Target: a work function of 3.95 eV ± 0.01 eV for TiAl4 (R-3m). The setting varied is thickness of a film with (11-20) faces, and each run is an r2SCAN calculation in the unnamed plane-wave code. The available settings are limited to 4.4, 5.9, 7.3 and 8.8 Å.

The search begins at 4.4 Å, which yields 4.00 eV.
The first run used a setting at one end of the available range, and its value was too high. Only settings on one side therefore remain, and the next is 5.9 Å, which gives 3.96 eV.
That lies close enough to 3.95 eV, and the search stops after two runs.